# Tuning the maximum gap near the Fermi level of TaInO4 (P2/c) by share of O replaced by P

The question is at which share of O replaced by P the maximum gap near the Fermi level of TaInO4 (P2/c) comes to 1.04 eV to within 0.10 eV. It is answered by calculations with r2SCAN in VASP. Calculations can be carried out at the following settings only: 0, 3.12, 6.25 and 12.5 %.

First setting: 12.5 %. Result: 0.75 eV. Since the result at the extreme setting was already too low, the search continues on the one remaining side with 6.25 %, which gives 1.07 eV. The value is within the tolerance, which ends the search after two runs. An interpolation between runs places the exact value of 1.04 eV at about 6.84 %.